Selection from crystals that contain zirconium by band gap

Among 9 crystals that contain zirconium, a crystal with a band gap of 4.121 eV within 0.200 eV is sought. The candidates are calculated one after another with r2SCAN+rVV10 in VASP.

The following table lists the candidates together with their mean nearest-neighbour distance, taken from earlier calculations.

| candidate | structure | mean nearest-neighbour distance (Å) |
|---|---|---|
| ZrC | zinc blende | 2.20 |
| ZrHfGe2O8 | P422 | 1.85 |
| Zr3SnO8 | R-3 | 2.08 |
| ZrSn3O8 | R-3 | 2.07 |
| ZrSi2C3 | P3m1 | 1.87 |
| ZrMo2 | cubic Laves | 2.84 |
| ZrTiN2Cl2 | Pmm2 | 2.21 |
| ZrMo2S6 | Cm | 2.43 |
| ZrV2 | cubic Laves | 2.74 |

In earlier results for crystals that contain zirconium, crystals with a larger mean nearest-neighbour distance were mostly found to have a smaller band gap, and this was taken into account in choosing the next candidate. The first crystal examined is ZrTiN2Cl2, and its band gap is 1.338 eV. The result lies below the target. Accordingly, ZrSi2C3, whose mean nearest-neighbour distance of 1.87 Å is smaller, is calculated next and gives 0.000 eV. The result for ZrSi2C3 moved away from the target, contrary to the rule of thumb, so the mean nearest-neighbour distance alone does not decide the outcome. The search is nevertheless continued. To raise the result, a crystal with a smaller mean nearest-neighbour distance is selected: ZrHfGe2O8 (1.85 Å). Its calculation yields 4.214 eV. This crystal meets the target within the tolerance and is thus the one being looked for.